# Which biaxial strain in the (0001) plane gives W3MoSe8 (P-6m2) the wanted volume per atom

I looked for the biaxial strain in the (0001) plane that brings the volume per atom of W3MoSe8 (P-6m2) to 19.91 Å³, within 0.05 Å³, using MACE-MPA-0+D3(BJ) in MACE 0.3.16 and trying one setting after another. Bear in mind that the calculations can be set up at -3, -2, -1 and 0 % and at no other settings.

My starting point was 0 %, and the result there was 20.54 Å³. Since the value was too high and stretching a crystal usually gives it more volume, the sensible next step was -2 %. It gave 19.92 Å³. Since this lies within the tolerance, the search was complete after two runs.